We search 13 films that contain indium for a surface energy of 0.736 J/m². The tolerance is 0.060 J/m². Candidates are calculated one after the other with PBEsol in the unnamed code.

The table lists the mean nearest-neighbour distance of each candidate, taken from earlier calculations.

| candidate | crystal structure | film | mean nearest-neighbour distance (Å) |
|---|---|---|---|
| TaInSe2S2(001) | P2_1/c | 6.3 Å | 2.405 |
| GaInF6(11-20) | R-3 | 10.3 Å | 1.890 |
| In2O3(0001) | R-3c | 12.1 Å | 2.088 |
| In3SbAsP(100) | Imm2 | 4.4 Å | 2.575 |
| Ga2InAs3(100) | Imm2 | 8.2 Å | 2.468 |
| Ga2In2Te5S(010) | Cm | 4.2 Å | 2.552 |
| In6SbAs2P3(10-10) | P31m | 19.2 Å | 2.574 |
| In4AsP3(11-20) | P3m1 | 10.5 Å | 2.535 |
| YScInN3(11-20) | P3m1 | 8.3 Å | 2.178 |
| GaInN2(11-20) | R-3m | 4.7 Å | 2.131 |
| Ga3InSbAs3(010) | Cm | 8.3 Å | 2.490 |
| InPb4Te5(100) | I4/mmm | 6.8 Å | 3.015 |
| AlInP2(11-20) | P3m1 | 18.0 Å | 2.399 |

In earlier results for films that contain indium, a lower surface energy mostly comes with a larger mean nearest-neighbour distance. Candidates are chosen with this in mind. First, In4AsP3(11-20): the surface energy is 0.571 J/m². Below the target, the search moves to a smaller mean nearest-neighbour distance and takes Ga3InSbAs3(010) (2.490 Å). This gives 0.541 J/m². For Ga3InSbAs3(010), the value went the wrong way. The mean nearest-neighbour distance alone does not decide the result. We continue. Since the value is too low, we try AlInP2(11-20). Its mean nearest-neighbour distance of 2.399 Å is smaller. The result is 0.697 J/m². The result is close enough to 0.736 J/m², so this is the crystal looked for.